**Setting the density of Li3SbO4 (I4/mmm) by biaxial strain in the (001) plane**

At which biaxial strain in the (001) plane does the density of Li3SbO4 (I4/mmm) reach 4.590 g/cm³, within 0.006 g/cm³? Calculations with PBEsol in VASP 6.6.1 are used to find out. Runs can be done only at 0, +0.8, +1.6 and +2.4 %, and at no other settings.

We start at 0 %, which gives 4.674 g/cm³.

The current value is too high. It is known that stretching a crystal usually lowers its density, so +1.6 % is the sensible next setting. It gives 4.592 g/cm³. That is within tolerance of the target, so the search stops here after two runs.